We look for the pressure that brings the lattice parameter a of CdGeO3 (R-3c) to 5.2308 Å. A deviation of 0.0070 Å is allowed. The method is PBEsol, in VASP 6.6.1. The available settings are 0, 5, 10 and 20 GPa, and no others.

Start at 10 GPa. The result is 5.2099 Å. At this point the value is too low. The next setting follows from a known fact: pressure usually shortens the lattice parameters. So we take 0 GPa. This gives 5.2790 Å. The last two runs give a straight line. It reaches the target at about 7.0 GPa. We run at 5 GPa, the nearest setting, and get 5.2425 Å. No setting meets the target. The settings 5 GPa and 10 GPa are neighbours, and 5.2308 Å lies between their results. Neither is close enough. The nearest is 5 GPa, which gives 5.2425 Å. Linear interpolation puts the target at about 6.8 GPa.